Which of 16 sheets that contain gallium has an in-plane Young's modulus of 45.6 N/m, within 1.0 N/m? Candidates are calculated one at a time with PET-OMAD-S in UPET 0.3.1. The table below collects the mean nearest-neighbour distance of each candidate, known from previous calculations.

| candidate | mean nearest-neighbour distance (Å) |
|---|---|
| GaS | 2.330 |
| Ga6Te2Se3S | 2.444 |
| GaIn3Te2SeS | 2.576 |
| Ga2TeSe2 | 2.608 |
| GaTe | 2.547 |
| Ga3In3Te3Se2S | 2.581 |
| Ga6TeSe2S3 | 2.417 |
| Ga6Te2SeS3 | 2.438 |
| Ga3InTe2SeS | 2.497 |
| GaInTeSe | 2.621 |
| Ga3In3Te2SeS3 | 2.528 |
| Ga4Te2SeS | 2.459 |
| GaTlSeS | 2.528 |
| GaHgSeS | 2.484 |
| Ga3In3Te3SeS2 | 2.575 |
| GaInS2 | 2.432 |

Guiding the choice: in earlier results for sheets that contain gallium, those with a larger mean nearest-neighbour distance mostly had a lower in-plane Young's modulus.

A first calculation on GaInTeSe returns 44.3 N/m.

The result lies below the target, so the search moves to a smaller mean nearest-neighbour distance. Ga3In3Te3Se2S, at 2.581 Å, gives 45.2 N/m.

Close enough to 45.6 N/m. This crystal is the one, found after two runs.